# The biaxial strain in the (11-20) plane at which Al4GaAs5 (R3m) reaches a desired volume per atom

We look for the biaxial strain in the (11-20) plane that brings the volume per atom of Al4GaAs5 (R3m) to 23.75 Å³, within 0.03 Å³, using PET-OMat-S calculations in UPET. Only the settings -1, -0.5, 0, +0.5 and +1 % are available for calculation.

The first run, at 0 %, gives 23.60 Å³. The value so far is too low. Since stretching a crystal usually gives it more volume, the next run moves to +1 %, which gives 23.95 Å³.

Drawing a straight line through the two latest points puts the target near +0.43 %. At +0.5 %, the nearest setting we can use, the value is 23.77 Å³. That meets the target of 23.75 Å³ within the tolerance, so no further runs are needed.